Search among crystals of space group I4/mmm for a set mean nearest-neighbour distance

Goal: among 15 crystals of space group I4/mmm, find one with a mean nearest-neighbour distance of 2.213 Å (tolerance 0.030 Å). Each candidate is calculated separately in VASP 6.6.1 at the r2SCAN level.

Listed below is the mean atomic mass of every candidate, known in advance.

| candidate | mean atomic mass (u) |
|---|---|
| Ba2PdPbO4 | 81.5 |
| Pb5Te2S3 | 138.7 |
| Ba4ZrTiSn2O12 | 55.9 |
| Ta3Cu4 | 113.9 |
| AlRh2 | 77.6 |
| LaCu2Si2 | 64.4 |
| La2As | 117.6 |
| W | 183.8 |
| Pt2Mo | 162.0 |
| AlCuPt2 | 120.2 |
| ScAl2GaAs4 | 58.5 |
| Hf2Au | 184.7 |
| Ga4Pt | 94.8 |
| Cd4CCl4 | 67.1 |
| ZrGa3 | 75.1 |

Among crystals of space group I4/mmm, a higher mean atomic mass mostly goes with a larger mean nearest-neighbour distance, according to earlier results. The choice follows this. For Ba2PdPbO4, taken first, the mean nearest-neighbour distance is 2.289 Å. Since the value is too high, a crystal with a lower mean atomic mass is chosen next. This is Cd4CCl4, with 67.1 u, and it gives 2.586 Å. Contrary to the guide, Cd4CCl4 gives a result further from the target. The search goes on with the mean atomic mass as a rough pointer only. To bring the value down, Ba4ZrTiSn2O12 is chosen (mean atomic mass 55.9 u, lower). Result: 2.207 Å. Close enough to 2.213 Å, so this crystal is the answer. Stopped after three runs.